# How the band gap of Al2Ru (Fddd) depends on biaxial strain in the (100) plane: status of the search

This part concerns Al2Ru (Fddd). Using HSE06 calculations in the unnamed code, I search for the biaxial strain in the (100) plane at which its band gap is 0.595 eV, give or take 0.008 eV. My runs are restricted to -1, -0.5, 0, +0.5 and +1 %.

I started at −0.5 %, which gives 0.633 eV. The result lies above the target. To find out which way to go, I added a run at +0.5 %, with a result of 0.550 eV. Drawing a straight line through the last two results, I estimate the target at roughly −0.04 %. I ran the closest available setting, 0 %, and got 0.592 eV. With that, the target of 0.595 eV is met within the tolerance, after three runs in total.